The question addressed is which of 11 crystals of four elements has a Young's modulus of 215.4 GPa, within 8.0 GPa. The Young's modulus is calculated one candidate at a time with SevenNet-l3i5+D3(BJ) in SevenNet.

Earlier calculations provide the mean nearest-neighbour distance of every candidate, as shown below.

<table>
<tr><th>candidate</th><th>mean nearest-neighbour distance (Å)</th></tr>
<tr><td>AlGa2InSb4 (Cm)</td><td>2.6615</td></tr>
<tr><td>ZnHgTeSe (R3m)</td><td>2.5576</td></tr>
<tr><td>Cs2HfI3Cl3 (R3m)</td><td>2.9131</td></tr>
<tr><td>In6Te2Se3S (Cm)</td><td>2.7123</td></tr>
<tr><td>Ba2TaGaO6 (Fm-3m)</td><td>2.1842</td></tr>
<tr><td>InBiPCl (R3m)</td><td>2.8781</td></tr>
<tr><td>Li2SbOF5 (P3_1)</td><td>1.9346</td></tr>
<tr><td>AlIn3P2O10 (P1)</td><td>1.7070</td></tr>
<tr><td>YSc2AlO6 (P-6m2)</td><td>2.0218</td></tr>
<tr><td>HfZn2SiO6 (R3)</td><td>1.8718</td></tr>
<tr><td>Zn2GeSnO6 (R3)</td><td>1.9550</td></tr>
</table>

Earlier results for crystals of four elements show that those with a larger mean nearest-neighbour distance mostly have a lower Young's modulus. This trend is used to guide the choice of candidates.

A first calculation was made for HfZn2SiO6, giving 254.9 GPa. The last result lies above the target, which points to a crystal with a larger mean nearest-neighbour distance. Zn2GeSnO6, at 1.9550 Å, produces 216.0 GPa. With this result, the crystal sought is identified, and the search is stopped.